Tuning the mean nearest-neighbour distance of GeSn (R3m) by biaxial strain in the (0001) plane

This search looks for the biaxial strain in the (0001) plane that brings the mean nearest-neighbour distance of GeSn (R3m) to 2.632 Å. A deviation of up to 0.001 Å is accepted. All runs use PBEsol in VASP 6.6.1. Runs were possible only at the settings 0, +0.5, +1 and +1.5 %.

We begin at 0 %. The result is 2.628 Å. The result so far is too low. It is known that stretching a crystal usually moves its atoms apart. The next run therefore uses +0.5 %. It gives 2.632 Å. The tolerance is met, and the search stops after two runs.